Biaxial strain in the (001) plane required for a target density in Li3Ag3Sn2 (Pmm2)

This entry documents a search for the biaxial strain in the (001) plane at which Li3Ag3Sn2 (Pmm2) attains a density of 6.414 g/cm³ (tolerance 0.010 g/cm³), using PBE in the unnamed code. Results exist for the settings -2, -1, 0, +1 and +2 % only. Intermediate settings were not computed.

The run at 0 %, the first of the series, gives 6.566 g/cm³. As stretching a crystal usually lowers its density, and the value obtained so far was too high, the search continued with +2 %. The result was 6.420 g/cm³. This is within the tolerance, and the search ends here.